**Searching crystals of four elements for a target maximum zone-centre phonon frequency without LO shift**

Calculations with PET-MAD-S 1.6 in UPET are run on one candidate at a time to find which of 9 crystals of four elements has a maximum zone-centre phonon frequency without LO shift of 461.1 cm⁻¹, within 20.0 cm⁻¹. Before any calculation of the target property, the mean atomic mass of every candidate was already available, as listed below.

<table>
<tr><th>candidate</th><th>structure</th><th>mean atomic mass (u)</th></tr>
<tr><td>MgZn2BeTe4</td><td>P3m1</td><td>84</td></tr>
<tr><td>Sr2VAlO6</td><td>P4/mmm</td><td>35</td></tr>
<tr><td>ZrV5CN5</td><td>P3m1</td><td>36</td></tr>
<tr><td>AlIn2SbAs2</td><td>Imm2</td><td>88</td></tr>
<tr><td>HfNb2WN4</td><td>Pmm2</td><td>76</td></tr>
<tr><td>Rb2Na2Se3S3</td><td>Cm</td><td>55</td></tr>
<tr><td>ScAl5Ga2N8</td><td>P-42m</td><td>27</td></tr>
<tr><td>CdCu2SiSe4</td><td>I-4</td><td>73</td></tr>
<tr><td>Li6WGeS8</td><td>P-42m</td><td>35</td></tr>
</table>

Earlier results for crystals of four elements show that those with a higher mean atomic mass mostly have a lower maximum zone-centre phonon frequency without LO shift, and this guided the choice of candidates.

A first calculation, for ZrV5CN5, returns 758.9 cm⁻¹.

That result is too high, so the next candidate is a crystal with a higher mean atomic mass: HfNb2WN4, whose mean atomic mass is 76 u. It gives 665.6 cm⁻¹.

Being above the target, this calls for a higher mean atomic mass. The next candidate is therefore AlIn2SbAs2, whose mean atomic mass of 88 u leads to 330.1 cm⁻¹.

According to a linear estimate based on the last two results, a mean atomic mass of about 83 u should meet the target. Of the remaining candidates, MgZn2BeTe4 lies closest at 84 u, and the calculation returns 457.0 cm⁻¹.

This crystal is therefore the one the search was looking for, found after four runs.